## Setting the volume per atom of Na2Si2Se5 (Cmcm) by means of the biaxial strain in the (100) plane

Calculations with UPET 0.3.1 at the PET-OMat-S+D3(BJ) level were used to find the biaxial strain in the (100) plane for which the volume per atom of Na2Si2Se5 (Cmcm) lies within 0.03 Å³ of 25.30 Å³. Only a fixed set of settings could be run, namely -2.25, -1.5, -0.75 and 0 %.

At 0 %, the first calculation yielded 25.75 Å³.

It is known that stretching a crystal usually gives it more volume. Because the current value was too high, this pointed to -0.75 % as the next setting, and the run there gave 25.53 Å³.

According to a linear estimate, the target lies at about -1.53 %. The run at -1.5 %, as close to this as the settings allow, gave 25.30 Å³.

This falls within the tolerance, and the search was complete.